The question is at which biaxial strain in its plane the work function of MnPTe3 (single layer) reaches 4.409 eV, within 0.020 eV. Calculations with PBEsol in VASP answer it. The geometries come from a prior relaxation with LDA. The set of accessible settings is limited to -3, -1.5, 0, +1.5 and +3 %.

The first run is made at -3 %. It gives 4.097 eV. Run 1 used the outermost setting. The value was below the target. Settings past this end do not exist. The search therefore continues inward with 0 %. This run gives 4.306 eV. A straight line through the last two runs reaches the target at about +1.5 %. The nearest available setting is +1.5 %. It gives 4.413 eV. The target of 4.409 eV is met within the tolerance. The search stops here.